For NaFeO2 (C2/m), the strain along [001] under uniaxial stress giving a volume per atom of 10.60 Å³ within 0.01 Å³ is located by calculations with r2SCAN in VASP. Calculations are available only at the following settings: -2, -1, +1 and +2 %.

At −1 %, the first run yields 10.41 Å³.

It is known that stretching a crystal usually gives it more volume. As the value was too low, the search moved to +1 %, and the result was 10.54 Å³.

Linear estimation from the last two runs places the target near +1.9 %. The closest available setting, +2 %, gives 10.60 Å³.

This is within the tolerance, and the search was stopped after three runs.